The question is which of these 12 crystals of 5 elements has a Debye temperature of 483.69 K, within 10.00 K. The Debye temperature is calculated with PET-OMat-S in UPET 0.3.1, one candidate at a time.

For each candidate, the mean nearest-neighbour distance from earlier calculations is as follows.

| candidate | mean nearest-neighbour distance (Å) |
|---|---|
| Co3W3Si2GeSn (Pm) | 2.3506 |
| MgZnCd6Se5S3 (Cm) | 2.5533 |
| Al2GaInSb3As (Pm) | 2.6183 |
| SrLiAlIn2P4 (P-42m) | 2.5362 |
| CdAg2SnTe2Se2 (Ama2) | 2.7109 |
| YZn2InSi2N6 (P1) | 1.8692 |
| Zr3VRuMoSi3 (Pm) | 2.5999 |
| HfTiNbWN4 (P2/m) | 2.1881 |
| Al8CoNiPt2Ru4 (I4/mmm) | 2.5781 |
| BaSrVSbO6 (F-43m) | 2.1867 |
| MgMn6Al2GaAs3 (P-6m2) | 2.5576 |
| YSc3AlInN6 (Cm) | 2.1759 |

Among crystals of 5 elements, a larger mean nearest-neighbour distance has mostly gone with a lower Debye temperature in earlier results, so the next candidate is chosen accordingly. The search begins with MgZnCd6Se5S3, which gives 210.17 K. Too low. The next candidate is YSc3AlInN6, whose mean nearest-neighbour distance is smaller at 2.1759 Å, and it gives 648.29 K. The straight line through the two most recent results crosses the target at a mean nearest-neighbour distance of about 2.3177 Å. Co3W3Si2GeSn, at 2.3506 Å, is the closest candidate left and gives 296.62 K. A linear estimate from the last two points places the target near a mean nearest-neighbour distance of 2.2577 Å. The nearest candidate left is HfTiNbWN4 (2.1881 Å), which gives 488.38 K. That result is within the tolerance of the target, so this is the crystal the search was after.